# TiN (rock salt): locating the strain along [001] under uniaxial stress that yields a chosen transverse strain

Using MEAM in LAMMPS, runs on TiN (rock salt) are made at several values of strain along [001] under uniaxial stress until the transverse strain comes to −0.341 %, within 0.040 %. It should be recorded that runs were possible at -2, -1, +1 and +2 % and at no other settings.

A first calculation was made at −1 %. It gave 0.190 %. The present result is too high, and because a crystal that is stretched in one direction usually shrinks across it, the appropriate side of the range is clear. The next run, at +1 %, returned −0.182 %. A linear estimate from the last two results places the target near +1.9 %. The run at +2 %, the closest setting available, gave −0.356 %. The target is thus met within the tolerance, and the search concludes.

The runs described above are listed below in the order in which they were carried out.

```
strain (%)  transverse strain (%)
−1                          0.190
1                          −0.182
2                          −0.356
```